# Selecting crystals that contain zinc by band gap

Which of 13 crystals that contain zinc has a band gap of 1.56 eV, within 0.04 eV? The band gap is calculated with WC in FLEUR, one candidate at a time. Before these calculations, all structures had been relaxed with PBEsol. For every candidate the mean atomic mass is available beforehand:

\begin{tabular}{lrr}
\hline
candidate & structure & mean atomic mass (u) \\
\hline
ZnAg & WC type & 86.62 \\
Zn4TeS3 & P3m1 & 60.66 \\
MgZn5O6 & Cm & 37.27 \\
LiZnAs & half-Heusler & 49.08 \\
Zn3Si2GeN6 & C2/m & 34.08 \\
Mn2ZnPd & P4/mmm & 70.42 \\
ZnGeN2 & P3m1 & 41.51 \\
ZnHgTeSe & R3m & 118.14 \\
ZnAg & CsCl type & 86.62 \\
Ba2ZnTeO6 & Fm-3m & 56.36 \\
ZnCo2S4 & spinel & 44.50 \\
ZnHgS2 & P3m1 & 82.52 \\
Mn6ZnGaC2 & P4/mmm & 48.88 \\
\hline
\end{tabular}

Within crystals that contain zinc, earlier data link a higher mean atomic mass with a smaller band gap in most cases. This guides the choice, and the rule is not applied beyond crystals that contain zinc.

1. Starting with Mn2ZnPd, the calculated band gap is 0.00 eV.
2. The next candidate, Zn3Si2GeN6, has a lower mean atomic mass of 34.08 u and gives 1.54 eV.

This crystal is the one sought, and the search ends after two runs.